We want to find the pressure at which Ta3AlCo6Ir2 (Cm) attains a lattice parameter b of 4.9452 Å, to within 0.0070 Å. This is done with a series of calculations using PET-OMat-S in UPET 0.3.1. In answering it, we can draw only on calculations at 0, 3, 6 and 12 GPa, the settings at which runs are possible.

At 0 GPa, the initial run gives a value of 5.0040 Å.

The result up to this point is too high. It is known that pressure usually shortens the lattice parameters, so the setting has to be shifted accordingly, and with 6 GPa the calculation gives 4.9638 Å.

Since the value moved toward the target but fell short, we go on to 12 GPa and obtain 4.9283 Å.

The search ends without a suitable setting. The results for the neighbouring settings 6 GPa and 12 GPa lie on either side of the target of 4.9452 Å, but neither falls within the tolerance. The closer of the two is 12 GPa, with 4.9283 Å, and a straight line between the two results would reach the target at about 9.1 GPa.